Which pressure brings the density of Sr2MgTeO6 (P4/mmm) to 5.43 g/cm³, within 0.01 g/cm³, can be answered with r2SCAN calculations in VASP, and that is what was done here. The calculations can only be done at 0, 2, 4 and 6 GPa, not at values in between.

At 6 GPa, the first result is 5.70 g/cm³. The value so far is too high, and since pressure raises the density, the next setting to try is 2 GPa, which gives 5.53 g/cm³. From a straight line through the last two runs, the target should be met at around −0.4 GPa. The closest setting is 0 GPa, and it gives 5.44 g/cm³. That falls within the tolerance, so no further runs are needed.